# Selection among point defects in crystals that contain sulfur by change in volume per atom

Target: change in volume per atom = 0.633 % ± 0.100 %. Candidates: 11 point defects in crystals that contain sulfur. Method: r2SCAN in the unnamed code, one candidate per run. Values of distance to the site's neighbours for the candidates, from earlier calculations:

```
candidate     crystal structure                      defect  mean distance to neighbours (Å)
CdSbS2Br                   C2/m  Na-doped, cell of 30 atoms                             2.85
InCd2AgS4                 I-42m  Pb-doped, cell of 40 atoms                             2.68
TiS                   NiAs type  Mo-doped, cell of 36 atoms                             2.49
CuAsS                      Pnma   P-doped, cell of 24 atoms                             2.24
Zn2GaCuS4                 I-42m  Ag-doped, cell of 32 atoms                             2.47
Rb2MnS2                    Ibam  Au-doped, cell of 30 atoms                             2.76
Ag2HgSiSe2S2                 C2  As-doped, cell of 32 atoms                             2.36
GaCdSbS                     R3m  Pb-doped, cell of 28 atoms                             2.85
CrCuS2                      R3m  Sn-doped, cell of 28 atoms                             2.67
Mg3TeS2                    P3m1  Sb-doped, cell of 24 atoms                             3.00
HgS                 zinc blende  As-doped, cell of 54 atoms                             2.50
```

In earlier results for point defects in crystals that contain sulfur, the change in volume per atom mostly rises with the distance to the site's neighbours: a larger distance to the site's neighbours goes with a larger change in volume per atom. The candidates are chosen accordingly.

1. As-doped Ag2HgSiSe2S2 is calculated first. Its change in volume per atom is -0.308 %.
2. Since the value lies below the target, As-doped HgS is chosen for its larger distance to the site's neighbours of 2.50 Å. It yields 0.501 %.
3. Too low. Next: Sn-doped CrCuS2, with a larger distance to the site's neighbours (2.67 Å). Result: 3.193 %.

Search for 0.633 %: closed without a match. The distance to the site's neighbours sought lies between 2.50 Å and 2.67 Å, as inferred from the results so far and from the search rule. No remaining candidate lies in that interval. Best result: 0.501 %, for As-doped HgS.